For ZrHfO4 (Pmmn), the strain along [010] under uniaxial stress is sought at which its density comes to 7.762 g/cm³, within 0.004 g/cm³, by means of BLYP calculations performed with VASP 6.6.1. Calculations are available only at 0, +1, +2 and +3 %, so the answer can be given only in terms of these settings.

A first calculation at 0 % gives a value of 7.814 g/cm³. It is established that stretching a crystal usually lowers its density. As the value found up to this point is too high, the search continued at +1 %, where the calculation gave 7.790 g/cm³. A linear estimate from the two latest runs gives about +2.2 % for the target, and the nearest available setting, +2 %, produces 7.761 g/cm³. This lies within the tolerance of the target, and the search therefore ends here.